We have 16 crystals of space group Pmmm that contain sulfur. We want one with a mean nearest-neighbour distance of 2.93 Å, give or take 0.02 Å. Each candidate is calculated in turn with PET-MAD-S 1.6 in UPET.

We already know the mean atomic mass of every candidate. It is listed below:

| candidate | mean atomic mass (u) |
|---|---|
| Ge4SeS3 | 58.2 |
| Cd4Se3S | 89.8 |
| Sn4Se3S | 93.0 |
| Na6CS | 22.8 |
| Ge3SnS4 | 58.1 |
| Pb4Se3S | 137.2 |
| CdHg2SnS4 | 95.1 |
| Pb4SeS3 | 125.5 |
| Ge4Se3S | 69.9 |
| Hg2Sn2Te3S | 131.7 |
| Ge2Sn2Te3S | 99.7 |
| Sn4SeS3 | 81.2 |
| Cd2Sn2Te3S | 109.6 |
| CdZnS2 | 60.5 |
| In4SeSO4 | 63.4 |
| Mg2Sn2Te3S | 87.6 |

For crystals of space group Pmmm that contain sulfur, mean atomic mass and mean nearest-neighbour distance tend to rise together. A higher mean atomic mass mostly means a larger mean nearest-neighbour distance. This trend steers the search.

Starting with Na6CS, we obtain 2.58 Å.

Below the target, so we move to a higher mean atomic mass. Ge4Se3S (69.9 u) yields 2.78 Å.

The linear estimate from the last two results is a mean atomic mass of about 105.2 u. Among the remaining candidates, Cd2Sn2Te3S is nearest, with 109.6 u. The result is 2.96 Å.

Linear estimate from the last two results: mean atomic mass about 103.0 u. Closest remaining candidate Ge2Sn2Te3S (99.7 u) gives 2.97 Å.

The rule of thumb does not hold for Ge2Sn2Te3S. Its result moved away from the target. Clearly, the mean atomic mass is not the only factor. We are above the target. We pick a crystal with a lower mean atomic mass. That is Sn4Se3S, with 93.0 u, and it gives 2.97 Å.

The last result is too high. So the next candidate has a lower mean atomic mass: Mg2Sn2Te3S, at 87.6 u. It gives 2.94 Å.

That crystal meets the target of 2.93 Å. The search ends after six runs.